Calculations with rigid-ion Morse in LAMMPS 22 Jul 2025 are used to find out at which biaxial strain in the (10-10) plane the mean nearest-neighbour distance of Mg2SiO4 (P-3m1) equals 1.745 Å, within 0.002 Å. Only the following settings are available for runs: -3, -1.5, 0, +1.5 and +3 %.

The first run, at 0 %, gives 1.751 Å. Because stretching a crystal usually moves its atoms apart, a result that is too high points toward -3 %. Running at -3 %, we obtain 1.730 Å.

The linear estimate from the last two runs is about -0.9 %. The nearest setting we can use is -1.5 %, and it yields 1.741 Å. The available settings -1.5 % and 0 % are neighbours, and the target of 1.745 Å lies between their results, yet neither result is within the tolerance. The closest of the two is -1.5 %, with 1.741 Å. A straight line between the two results reaches the target at about -0.9 %.